We want the share of B replaced by Al that brings the electron affinity of BN (single layer) to 0.985 eV, give or take 0.060 eV. Calculations with HSE06@PBE, run in GPAW, are used to find it. These runs used structures relaxed previously with PBEsol. The set-up allows 0, 25, 50, 75 and 100 % only, so any answer has to come from one of these.

Starting at 100 %, the result is 2.141 eV. Value too high on the first run, at the limit of the range. With only one side left to try, 50 % is the obvious next step. It returns 1.680 eV.

Going the right way, though not yet far enough. At 0 % the result is 0.983 eV. That is near enough to 0.985 eV. Search finished after three runs. If one interpolates between the runs, the setting for exactly 0.985 eV comes out near 0.1 %.